Using VASP with BEEF-vdW, we calculate the density of 8 crystals of two elements, one at a time, until one reaches 4.0 g/cm³ within 0.1 g/cm³. We list the known mean atomic mass for each candidate here.

| candidate | structure | mean atomic mass (u) |
|---|---|---|
| HfS2 | CdI2 type | 80.87 |
| GaAs | zinc blende | 72.32 |
| GaP | zinc blende | 50.35 |
| GaSb | zinc blende | 95.74 |
| HgSe | zinc blende | 139.78 |
| CdS | wurtzite | 72.23 |
| GaF | zinc blende | 44.36 |
| MgO2 | Pa-3 | 18.77 |

Since earlier results for crystals of two elements mostly pair a higher mean atomic mass with a higher density, we choose candidates accordingly.

GaAs comes first, and its density is 5.0 g/cm³.

To bring the value down, the search moves to a lower mean atomic mass and takes GaP (50.35 u), which gives 4.0 g/cm³.

This is the crystal we were after, which completes the search.